**Matching a target elastic constant C33 within a set of crystals of space group P4/mmm**

Which of 8 crystals of space group P4/mmm has an elastic constant C33 of 204.18 GPa, within 9.00 GPa? We calculate the elastic constant C33 with vdW-DF-cx in SIESTA 5.4.2, one candidate at a time.

The table lists the volume per atom for each candidate. These values come from earlier calculations.

| candidate | volume per atom (Å³) |
|---|---|
| Sc2AlInN4 | 11.15 |
| YPbPS | 24.12 |
| YPbPTe | 28.17 |
| TiPbSO2 | 15.24 |
| Sc2AlGaN4 | 10.36 |
| RbSr3AsSe2 | 35.89 |
| Li2SnPb | 21.42 |
| KLaSn2O6 | 13.85 |

For crystals of space group P4/mmm, a larger volume per atom mostly means a lower elastic constant C33. We use this to choose the next candidate. We start with Sc2AlInN4. The result is 326.04 GPa. This is too high. So the next crystal should have a larger volume per atom. We take Li2SnPb, with volume per atom 21.42 Å³. It gives 47.97 GPa. A straight line through the last two results puts the target at a volume per atom of about 15.65 Å³. Of the remaining candidates, TiPbSO2 comes nearest (15.24 Å³). It gives 198.21 GPa. So the search ends with this crystal, close enough to 204.18 GPa.